This part concerns Ba2TiPbO6 (Fm-3m). Using HSE06 calculations in VASP, I search for the biaxial strain in the (001) plane at which its band gap is 2.64 eV, give or take 0.02 eV. For the structures I used geometries previously relaxed with PBEsol. For this question I am limited to the settings 0, +1, +2 and +3 %, and I cannot place runs between them.

My first calculation was at 0 %. The result is 2.94 eV. Since the first value, taken at one end of the available settings, was too high, the remaining candidates all lie on a single side. Next comes +2 %, and it gives 2.64 eV. This is within the tolerance, so I stopped the search after two runs.